# Adjusting strain along [0001] under uniaxial stress to reach a specified transverse strain in NaYbS2 (R-3m)

Which strain along [0001] under uniaxial stress gives NaYbS2 (R-3m) a transverse strain of −0.362 %, to within 0.040 %? This is determined by calculations with LAK in VASP 6.6.1. No settings other than -2, -1, +1 and +2 % can be run.

The search begins at +1 %, which gives −0.255 %. Because a crystal that is stretched in one direction usually shrinks across it, a value that is too high calls for a move toward +2 %. That run gives −0.385 %.

This is within the tolerance, and the search ends after two runs. An interpolation between the runs gives about +1.82 % for exactly −0.362 %.